### Choosing the biaxial strain in the (001) plane that gives TaNbW2C2N2 (Pmm2) a wanted mean nearest-neighbour distance

This search concerns TaNbW2C2N2 (Pmm2) and its mean nearest-neighbour distance. The target is 2.2067 Å, with a tolerance of 0.0010 Å. The setting to vary is the biaxial strain in the (001) plane, and the runs use MACE-MPA-0 in MACE 0.3.16. The available settings are limited to 0, +1.5, +3 and +4.5 %.

At +4.5 %, the first run gives 2.2218 Å. The last value was too high. It is known that stretching a crystal usually moves its atoms apart. We therefore try +3 %. With this setting the result is 2.2145 Å. A linear estimate from the last two runs puts the target near +1.4 %. The closest setting that can be used is +1.5 %. The run there gives 2.2070 Å. The result falls inside the tolerance. The search is complete.